The question was which of these 10 crystals of three elements reaches a density of 7.545 g/cm³, give or take 0.200 g/cm³. I worked through them one by one with PBEsol in Quantum ESPRESSO.

For guidance I used the known mean atomic mass of each candidate, given in this table.

| candidate | structure | mean atomic mass (u) |
|---|---|---|
| SnSO | P2_13 | 55.59 |
| CuHgPt2 | Heusler | 163.57 |
| Al2CoCu | Pmn2_1 | 44.11 |
| Zr3TiN4 | Pm-3m | 47.20 |
| Ni7PdSi8 | Cm | 46.37 |
| Zr3ZnCu2 | Fd-3m | 77.69 |
| NbCo2Rh | P4/mmm | 78.42 |
| NaLi3O2 | Pn-3m | 12.63 |
| ScGaPd2 | Heusler | 81.88 |
| Hf3TiN2 | Amm2 | 101.89 |

For crystals of three elements, previous results suggest that a higher mean atomic mass tends to mean a higher density, and I picked candidates accordingly.

I began with ScGaPd2 and found a density of 8.737 g/cm³. The result exceeded the target, and a candidate with a lower mean atomic mass was chosen, Zr3ZnCu2 at 77.69 u. This gave 7.666 g/cm³. So this one fits, and I did not need to look further.